I looked for the strain along [100] under uniaxial stress at which ZrTiI2N2 (Pmm2) has a mean nearest-neighbour distance of 2.3288 Å, within 0.0005 Å. The runs used PBE+D3(BJ) in GPAW 26.7.0. The calculations can only be done at -2.4, -1.6, -0.8 and 0 %, so those are the values to pick from.

First I tried -0.8 %. The result was 2.3323 Å. So far the value is too high. Since stretching a crystal usually moves its atoms apart, the next setting should be -2.4 %. It gives 2.3260 Å.

From the last two runs, a linear estimate gives roughly -1.69 %. So I ran -1.6 %, the nearest setting. That gave 2.3291 Å. This lies within the tolerance of the target. The search took three runs.